To find the strain along [100] under uniaxial stress at which Y3Al2GaIn2N8 (Cm) has a band gap of 1.13 eV (within 0.01 eV), I ran a series of PBEsol calculations with the unnamed plane-wave code. Keep in mind that the available settings are limited to -2.4, -1.2, 0, +1.2 and +2.4 %.

At 0 %, the first result is 1.26 eV. That is too high, and since a single run does not show which way to go, a second run was made at +1.2 %, giving 1.21 eV. Following a linear estimate based on the last two runs, the target lies near +3.1 %. The nearest available choice, +2.4 %, gives 1.13 eV. That falls within the tolerance, so no further runs are needed.